The biaxial strain in the (001) plane required for the density of CoNi2Sn6 (I4/mmm) to reach 8.235 g/cm³, within a tolerance of 0.005 g/cm³, is located by a series of CHGNet 0.3.0 runs in the chgnet package. Only the settings -2.4, -1.6, -0.8 and 0 % were accessible to the calculations.

The first run, at 0 %, gives 8.146 g/cm³.

−0.8 % was tried next, because the value so far was too low and stretching a crystal usually lowers its density. It gave 8.175 g/cm³.

The target is estimated at roughly −2.46 % by a straight line through the last two points. The calculation is performed at the nearest available setting, −2.4 %, giving 8.237 g/cm³.

This result is within the tolerance, so the search was concluded.

A complete list of the runs, in order of execution, is provided in the following table.

| strain (%) | density (g/cm³) |
|---|---|
| 0 | 8.146 |
| −0.8 | 8.175 |
| −2.4 | 8.237 |